### Adjusting the biaxial strain in the (110) plane to set the density of AlAs (zinc blende)

The question was at which biaxial strain in the (110) plane the density of AlAs (zinc blende) would reach 3.929 g/cm³, within 0.005 g/cm³. Calculations with GFN1-xTB in tblite were used to answer it. Only the settings -0.75, 0, +0.75 and +1.5 % were open to calculation.

Starting at 0 %, the calculation gave 3.897 g/cm³. Because stretching a crystal usually lowers its density, and the value up to this point was too low, -0.75 % was taken as the next setting. It yielded 3.932 g/cm³. With this value inside the tolerance, the search was complete after two runs. An interpolation between the runs placed a value of exactly 3.929 g/cm³ at about -0.686 %.